Using PET-OMat-S in UPET 0.3.1, I looked for the biaxial strain in the (0001) plane that brings the mean nearest-neighbour distance of Cd2TeSe (R3m) to 2.75 Å, to within 0.01 Å. I should say that runs are possible at -3, -1.5, 0 and +1.5 % and at nothing in between.

The first run, at 0 %, gave 2.73 Å. Up to now the value is too low. It is known that stretching a crystal usually moves its atoms apart. Following that, the search moves on to +1.5 %, where the result is 2.75 Å. This result is close enough to 2.75 Å, so no further runs are needed. The search took two runs in total.